Calculations (rigid-ion Morse, LAMMPS 22 Jul 2025) are used to find at which biaxial strain in the (001) plane the volume per atom of ZrSi2O6 (C222) equals 17.923 Å³, to within 0.020 Å³. Calculations can be carried out at -2.4, -1.2, 0, +1.2 and +2.4 % and at no other settings.

A first run at -1.2 % gives 17.610 Å³.

Result so far: too low. It is known that stretching a crystal usually gives it more volume. Accordingly, 0 % was run next and gave 17.737 Å³.

A straight line through the last two runs reaches the target at about +1.8 %. The nearest available setting, +1.2 %, gives 17.843 Å³.

The last two runs, joined by a straight line, put the target near +2.1 %. At +2.4 %, the nearest available setting, 17.927 Å³ is obtained.

This meets the target of 17.923 Å³ within the tolerance. No further runs were made.